This search sought the pressure giving Y2InCu3O6 (C2/m) a density of 5.861 g/cm³, within 0.030 g/cm³. All runs used PBEsol with the unnamed code. Runs were possible only at 0, 4, 8 and 12 GPa.

Run 1 was made at 0 GPa and gave 5.475 g/cm³. The value so far was too low. Since pressure raises the density, the next run used 8 GPa, which gave 5.803 g/cm³. The result moved toward the target but fell short. A run further on, at 12 GPa, gave 5.950 g/cm³. No setting met the tolerance. The target of 5.861 g/cm³ lay between the results for 8 GPa and 12 GPa, two neighbouring settings, but neither result came within the tolerance. The closest was 8 GPa, at 5.803 g/cm³. A linear interpolation between the two results reached the target at about 9.6 GPa.